The task is to determine the shear strain between [1-100] and [11-20] that brings the effective hole mass of ScAlGaN3 (P3m1) to 0.738 mₑ ± 0.005 mₑ, by calculations with GLLB-SC in GPAW. Relaxation of the structures was done separately, with PBE, before the present calculations. Only the settings 0, +1.8, +3.6 and +5.4 % can be computed.

A first calculation at +3.6 % yields 0.719 mₑ. Since the value is too low and one run cannot indicate the direction, +1.8 % is tried next and gives 0.735 mₑ. This meets the tolerance. The search is complete.